For W2Mo (Fmmm), the thickness of a film with (010) faces giving a density of states near the Fermi level of 1.046 states/eV per atom within 0.020 states/eV per atom is searched for, using PBE as implemented in CP2K. The calculations were carried out on structures that had already been relaxed with PBEsol. The settings considered here are restricted to 4.5, 6.7, 8.9 and 11.1 Å.

The search is begun at 11.1 Å, where 0.671 states/eV per atom is found. The first calculation used the setting at one end of the range and gave a value below the target. The search was accordingly restricted to the remaining side, where 6.7 Å yielded 0.960 states/eV per atom.

The last step went in the right direction but not far enough, so 4.5 Å is tried next. It gives 1.045 states/eV per atom. The target is thus reached within the tolerance, and the search was completed after three runs.